Tuning the density of SiGe6Sn5 (P31m) by biaxial strain in the (0001) plane

For SiGe6Sn5 (P31m), the biaxial strain in the (0001) plane is sought at which the density comes to 5.126 g/cm³, with a tolerance of 0.020 g/cm³. Each run uses PBE as implemented in GPAW. The available runs are restricted to the settings -1, 0, +1 and +2 %.

The search starts at 0 %, where the result is 5.163 g/cm³. It is known that stretching a crystal usually lowers its density. With the present value too high, the appropriate next setting is +1 %, and it gives 5.082 g/cm³. Neither 0 % nor +1 %, which are neighbours among the available settings, gives a result within the tolerance, although the target of 5.126 g/cm³ lies between them. The nearest is 0 % with 5.163 g/cm³. Interpolating linearly, the target would be reached at about +0.5 %.